The task is to find a crystal with a band gap of 3.0 eV, within 0.1 eV, among 11 crystals that contain sodium. Each candidate is calculated separately with PBEsol+D3 in GPAW 26.7.0. The table below lists the volume per atom of each candidate, as known from earlier calculations.

```
candidate  structure  volume per atom (Å³)
NaBeSb      P6_3/mmc                 21.88
Na2SiO3       Cmc2_1                 12.74
Na3AsS4        I-43m                 20.80
CsNa2As      Heusler                 27.70
NaClF2          R-3m                 15.16
Na3SbS4        I-43m                 21.87
CsNa2P       Heusler                 26.06
CsNa2Bi      Heusler                 32.69
Na3PS4         I-43m                 20.15
Na2GeO3       Cmc2_1                 13.76
CsNa2Sb      Heusler                 31.06
```

Among crystals that contain sodium, a larger volume per atom has in earlier results mostly gone together with a smaller band gap. The search draws on this tendency.

For Na2SiO3, the first candidate, the calculation yields 4.0 eV. The result exceeds the target. We therefore turn to Na3AsS4, whose volume per atom of 20.80 Å³ is larger. Its value is 1.3 eV. Through the two latest results we draw a straight line, which meets the target near a volume per atom of 15.73 Å³. We take NaClF2, with 15.16 Å³, and obtain 2.8 eV. The straight line through the previous two results points to a volume per atom of about 14.41 Å³. The nearest candidate left is Na2GeO3, whose volume per atom is 13.76 Å³. The result is 3.0 eV. The result falls within the tolerance around the target. This crystal is therefore the one looked for, found after four runs.